Finding the biaxial strain in its plane that gives MoSeS (single layer) the wanted maximum zone-centre phonon frequency without LO shift

At which biaxial strain in its plane does the maximum zone-centre phonon frequency without LO shift of MoSeS (single layer) reach 427.9 cm⁻¹, within 0.7 cm⁻¹? We answer this with calculations using PET-OMat-S in UPET 0.3.1. The available settings are 0, +1, +2 and +3 %, and runs can only be done at these values.

We start at 0 % and get 431.7 cm⁻¹. Here is what we know so far: the first run used the end of the range, and its value is too high. The remaining settings all lie on one side of it. Trying +1 % next, we get 427.5 cm⁻¹. We have hit the target of 427.9 cm⁻¹ closely enough, so no more runs are needed. In total the search took two runs.